# Screening films that contain arsenic for a wanted electron affinity

Here the search is over 11 films that contain arsenic for an electron affinity of 4.741 eV, allowing 0.020 eV. The calculations are done one at a time with r2SCAN+rVV10 in VASP 6.6.1. Before these calculations, the structures had been relaxed with a different method, PBEsol.

For each candidate we already have the band gap from earlier calculations:

```
candidate	crystal structure	film	band gap (eV)
GaInAsP(11-20)	–	8 Å, As at the surface	1.7
CoAs2(010)	P2_1/c	5.8 Å	0.3
Al3InBi3As(010)	Cm	11.1 Å	0.5
AlGa4As4P(100)	I-4m2	8.0 Å	1.3
Al3Ga2AsP4(11-20)	R3m	3.9 Å	2.3
AlGaInAs3(11-20)	P3m1	10.3 Å	1.1
InAs(110)	–	9 Å, As at the surface	1.2
GaAs(110)	–	10 Å, As at the surface	1.0
BaZnAsF(100)	P4/nmm	8.4 Å	1.3
Ga5Sb4As(010)	Cm	8.5 Å	0.8
In3As2P(11-20)	P3m1	8.5 Å	1.3
```

To choose the next candidate, it helps that for films that contain arsenic a larger band gap has mostly gone with a smaller electron affinity in earlier results. I started with AlGaInAs3(11-20), whose electron affinity comes out as 4.235 eV. That is too low, so the next candidate should have a smaller band gap: Al3InBi3As(010), with 0.5 eV. It gives 4.114 eV. For Al3InBi3As(010) the result moved away from the target, which shows that the band gap alone is not a reliable guide. Since the result is too low, I moved to a crystal with a smaller band gap, namely CoAs2(010) (0.3 eV), which gives 4.749 eV. So this is the one, and the search ends after three runs.